### Picking a crystal from the films that contain cadmium by its ionisation energy

I want to find which of 15 films that contain cadmium has an ionisation energy of 5.42 eV, within 0.08 eV. I calculate the ionisation energy for one candidate at a time with r2SCAN in GPAW 26.7.0.

Earlier calculations give the following band gaps for the candidates:

| candidate | crystal structure | film | band gap (eV) |
|---|---|---|---|
| MgCdSe2(11-20) | R-3m | 3.9 Å | 1.685 |
| KCdSb(100) | P4/nmm | 4.8 Å | 0.905 |
| CdSe(110) | zinc blende | 4.3 Å | 2.248 |
| MgZn2CdS4(010) | Cm | 9.8 Å | 2.929 |
| Cd3SeS2(110) | Cmc2_1 | 18.8 Å | 1.747 |
| Zn2CdSeS2(100) | I-4m2 | 5.9 Å | 2.249 |
| CdPbTeS(11-20) | R3m | 6.3 Å | 2.173 |
| CdGeAs2(110) | I-42d | 8.6 Å | 0.815 |
| CdHgS2(100) | Pca2_1 | 10.8 Å | 1.461 |
| Zn2CdS3(110) | Cmc2_1 | 5.8 Å | 2.767 |
| CaCd2P2(11-20) | P-3m1 | 8.6 Å | 1.068 |
| CdP2(010) | Pna2_1 | 11.0 Å | 1.075 |
| CdBiS2Br(100) | C2/m | 19.9 Å | 1.093 |
| ZnCdHgTe3(11-20) | P3m1 | 6.7 Å | 1.620 |
| CdCl2(001) | Pnnm | 9.7 Å | 3.067 |

Earlier results for films that contain cadmium show that those with a larger band gap mostly have a higher ionisation energy. I use this to choose the next candidate.

I started with MgCdSe2(11-20) and got 5.61 eV.

Above target. Next candidate: ZnCdHgTe3(11-20), band gap 1.620 eV, which is smaller. It gives 5.38 eV.

This is within tolerance, so the search ends here after two runs.